There are 11 films with (110) faces that contain fluorine to choose from. The aim is an electron affinity of 1.666 eV, within 0.200 eV. Candidates are calculated one after the other with PBEsol in VASP. We already have the band gap of each candidate from earlier calculations. The values are as follows.

```json
[
  {"candidate": "Sn2IF3(110)", "crystal structure": "Cmcm", "film": "4.1 Å", "band gap (eV)": 2.7},
  {"candidate": "CsKSiF6(110)", "crystal structure": "F-43m", "film": "6.1 Å", "band gap (eV)": 6.7},
  {"candidate": "LaVN2F2(110)", "crystal structure": "Imma", "film": "10.7 Å", "band gap (eV)": 1.5},
  {"candidate": "ZnF2(110)", "crystal structure": "rutile", "film": "13.3 Å", "band gap (eV)": 3.0},
  {"candidate": "K2AgF3(110)", "crystal structure": "–", "film": "11 Å, Ag at the surface", "band gap (eV)": 2.0},
  {"candidate": "Cs2PtF6(110)", "crystal structure": "Fm-3m", "film": "12.7 Å", "band gap (eV)": 2.4},
  {"candidate": "BaZnF4(110)", "crystal structure": "Cmc2_1", "film": "8.0 Å", "band gap (eV)": 4.5},
  {"candidate": "MgF2(110)", "crystal structure": "rutile", "film": "16.4 Å", "band gap (eV)": 5.9},
  {"candidate": "NaF(110)", "crystal structure": "rock salt", "film": "13.1 Å", "band gap (eV)": 5.0},
  {"candidate": "CsF(110)", "crystal structure": "rock salt", "film": "12.8 Å", "band gap (eV)": 4.4},
  {"candidate": "Cs2PdF6(110)", "crystal structure": "Fm-3m", "film": "12.6 Å", "band gap (eV)": 2.0}
]
```

Within films with (110) faces that contain fluorine, crystals with a larger band gap mostly show a smaller electron affinity. This comes from earlier results. It guides which candidate we try. The search begins with K2AgF3(110), which gives 4.381 eV. Since the result is too high, the next candidate has a larger band gap. It is NaF(110), whose band gap is 5.0 eV. The calculation gives 1.249 eV. Drawing a straight line through the two latest results gives a band gap of about 4.6 eV. The nearest candidate left is BaZnF4(110), with a band gap of 4.5 eV. Its result is 1.648 eV. The result lies within the tolerance. So this is the crystal sought.